Effective hole mass across crystals that contain calcium: locating a wanted value

This search goes through 14 crystals that contain calcium to find one whose effective hole mass is 0.976 mₑ, within 0.050 mₑ. Candidates are run one at a time with AM05 in SIESTA 5.4.2.

Earlier calculations give the minimum direct gap of each candidate, listed in the table below.

| candidate | structure | minimum direct gap (eV) |
|---|---|---|
| Ca3BiCl3 | Pm-3m | 1.823 |
| CaGeN2 | R-3m | 1.799 |
| Ca3LaTa3O12 | R3m | 3.104 |
| NaCaLaCl6 | P312 | 4.445 |
| Ca3ZnO4 | Cmmm | 3.059 |
| CaSiO3 | cubic perovskite | 4.643 |
| NaCaLaBr6 | P312 | 3.701 |
| Ca4IBr7 | Cm | 3.967 |
| CaSO4 | I4_1/a | 5.934 |
| NaCaLaI6 | P312 | 2.880 |
| Ca3AsCl3 | Pm-3m | 1.826 |
| CaTiO3 | Amm2 | 2.772 |
| Ca3PCl3 | Pm-3m | 1.768 |
| CaCN2 | R-3m | 4.256 |

Among crystals that contain calcium, a larger minimum direct gap has mostly gone with a larger effective hole mass in earlier results, and the search uses this to choose the next candidate.

Our first calculation, for Ca3AsCl3, gives an effective hole mass of 0.381 mₑ. Since the value is too low, we pick NaCaLaI6, whose minimum direct gap is larger at 2.880 eV. The calculation gives 0.780 mₑ. Fitting a straight line to the last two results places the target at a minimum direct gap of about 3.398 eV. Ca3LaTa3O12, at 3.104 eV, is the closest of those left, and its result is 1.330 mₑ. Since the value is too high, we pick Ca3ZnO4, whose minimum direct gap is smaller at 3.059 eV. The calculation gives 0.964 mₑ. Its result is within the tolerance, so the search stops here with this crystal as the answer.